Search over biaxial strain in the (0001) plane for a chosen effective electron mass of GaBO3 (R-3c)

This search sought the biaxial strain in the (0001) plane giving GaBO3 (R-3c) an effective electron mass of 0.548 mₑ, within 0.005 mₑ. All runs used r2SCAN with VASP. Runs were possible only at -2.4, -1.2, 0, +1.2 and +2.4 %.

At -1.2 %, the first run gave 0.592 mₑ.

Since the result was too high and the direction was not yet known, a run at 0 % was added. It returned 0.567 mₑ.

A straight line through the two latest runs gave about +0.9 % for the target, so the next run was at +1.2 %, the closest available. It gave 0.546 mₑ.

As this lay within the tolerance, the search stopped here, having used three runs.